# Finding the biaxial strain in the (0001) plane that gives AlGa2N3 (P3m1) the wanted strain normal to the plane

We look for the biaxial strain in the (0001) plane that gives AlGa2N3 (P3m1) a strain normal to the plane of 0.931 %, within 0.100 %, using HSE06 calculations in VASP 6.6.1. Keep in mind that calculations are possible at -2, -1, +1 and +2 % only.

The first run, at +1 %, gives -0.523 %. So far the result is too low, and it is known that a crystal that is stretched in a plane usually gets thinner across it. The search therefore continues with -2 % and obtains 0.944 %. That is close enough to 0.931 % to lie within the tolerance, so the search stops after two runs.